**Pressure as a control on the band gap of Mg3PbS4 (R3m)**

Using PBEsol in VASP 6.6.1, we look for the pressure that brings the band gap of Mg3PbS4 (R3m) to 1.29 eV, within 0.01 eV. We treat the settings as a discrete list: 0, 1.5, 3, 4.5 and 6 GPa. A run at any value outside this list is not possible.

A first calculation at 0 GPa gives 1.48 eV.

Our first choice is the setting at one end of the range, and the result is too high. Only one side is left to search. We continue with 3 GPa, which gives 1.39 eV.

A linear estimate from the last two runs points to about 6.3 GPa. We run at 6 GPa, the closest setting we have, and get 1.29 eV.

The result matches 1.29 eV within the tolerance, which ends the search.